The task is to find, among 14 crystals of space group Pmm2 that contain nickel, one whose transverse speed of sound is 2.937 km/s within 0.050 km/s. The transverse speed of sound comes from SevenNet-l3i5 calculations in SevenNet, run for one candidate at a time. Here is the volume per atom of each candidate, taken from earlier calculations:

\begin{tabular}{lr}
\hline
candidate & volume per atom (Å³) \\
\hline
Co6NiPd & 11.5 \\
In2Ni6BiSb & 16.3 \\
Al2Ni2Cu3Ag & 12.8 \\
Fe3CoNi5Pt3 & 12.5 \\
CoNiSiGe & 12.3 \\
CoNiCuPd & 12.2 \\
MnCoNi3Pd3 & 12.9 \\
Ni3Pd3Sn2 & 15.0 \\
MnCoNi6 & 11.0 \\
TaNbNi6 & 12.4 \\
Al4Co2NiIr & 12.4 \\
NiRu11 & 13.8 \\
Co2Ni2Cu3Pd & 11.8 \\
Ni3Ag2AuSn2 & 16.0 \\
\hline
\end{tabular}

Earlier results for crystals of space group Pmm2 that contain nickel show that those with a larger volume per atom mostly have a lower transverse speed of sound. That guides the choice of the next candidate. The first candidate is MnCoNi3Pd3, with a transverse speed of sound of 2.659 km/s. To bring the value up, the next candidate has a smaller volume per atom: Co2Ni2Cu3Pd (11.8 Å³). The result is 2.624 km/s. This run on Co2Ni2Cu3Pd did not follow the expected trend, so the volume per atom is not the only thing that counts. The search continues. To bring the value up, the next candidate has a smaller volume per atom: MnCoNi6 (11.0 Å³). The result is 2.969 km/s. That result is within the tolerance of the target, so this is the crystal the search was after.